## Screening films that contain gold for a target electron affinity

Using PBE in VASP, candidates from 10 films that contain gold are calculated one after another to find an electron affinity of 3.50 eV, within 0.08 eV.

From earlier calculations, the mean nearest-neighbour distances of the candidates are as follows.

```
candidate           crystal structure                    film  mean nearest-neighbour distance (Å)
GaAuTeS(11-20)                    R3m                   6.4 Å                                2.386
AlAuC2N4(010)                    C2/m                   4.8 Å                                1.417
Cu3AuSO(11-20)                    R3m                   6.6 Å                                2.008
InAuAsCl(100)                  Pmn2_1                   8.1 Å                                2.524
CsRbAu2Se2(010)                  Amm2                  14.3 Å                                2.822
Cd2AgAuSb2(11-20)                 R3m                   4.7 Å                                2.781
InAuSb2(11-20)                    R3m                   6.8 Å                                2.717
Cs3RbK2Au6Se6(010)                  –  11 Å, K at the surface                                2.800
GaAuTe2(11-20)                    R3m                   4.5 Å                                2.624
AuSbTe2(11-20)                    R3m                   4.1 Å                                2.702
```

In earlier results for films that contain gold, the electron affinity is mostly smaller where the mean nearest-neighbour distance is larger. This is used to choose the next candidate.

A first calculation, for InAuSb2(11-20), yields an electron affinity of 4.03 eV. Since the result is above the target, the next candidate has a larger mean nearest-neighbour distance. The choice is CsRbAu2Se2(010) (2.822 Å), which gives 2.49 eV. Drawing a straight line through the two latest results gives a mean nearest-neighbour distance of about 2.753 Å. Among the remaining crystals, Cd2AgAuSb2(11-20) (2.781 Å) is nearest, with a result of 3.60 eV. The value lies above the target, so the search turns to a larger mean nearest-neighbour distance and takes Cs3RbK2Au6Se6(010), at 2.800 Å. This gives 2.59 eV. After four runs, the screen ends without a match. Going by the results so far and the rule that guided the search, the wanted crystal should have a mean nearest-neighbour distance between 2.781 Å and 2.800 Å, yet none of the untried candidates falls in that range. The closest result was that of Cd2AgAuSb2(11-20), with 3.60 eV.